Among 10 crystals that contain germanium, we look for one with a maximum zone-centre phonon frequency without LO shift of 281.9 cm⁻¹ within 10.0 cm⁻¹, calculating the maximum zone-centre phonon frequency without LO shift with PET-OMAD-S in UPET 0.3.1 for one candidate at a time. The table below lists the known mean atomic mass of every candidate.

```
candidate	structure	mean atomic mass (u)
Si3Ge	P3m1	39.22
Si3GeSn2	Cm	65.72
InAuGe	half-Heusler	128.14
GeSnSbCl	Amm2	87.14
TaWGe4	Cmmm	109.22
Ge9Sn	Imm2	77.24
Ge9Sn	R3m	77.24
Si3Ge	Fmm2	39.22
LiIn2Ge	F-43m	77.30
Si8GeC	Imm2	30.93
```

The choice follows a trend from earlier results for crystals that contain germanium: where the mean atomic mass is higher, the maximum zone-centre phonon frequency without LO shift is mostly lower.

The search starts at Si3Ge (Fmm2), whose maximum zone-centre phonon frequency without LO shift is 485.4 cm⁻¹. This is too high, so we turn to a crystal with a higher mean atomic mass: LiIn2Ge, with 77.30 u, which gives 192.6 cm⁻¹. From a linear estimate through the last two results, the target lies at a mean atomic mass of about 65.69 u. The closest remaining crystal, Si3GeSn2 (65.72 u), gives 453.1 cm⁻¹. We continue with Ge9Sn (Imm2), whose mean atomic mass is higher at 77.24 u, because the last result is too high. This yields 276.5 cm⁻¹. This crystal is the one the search looks for, so it ends here.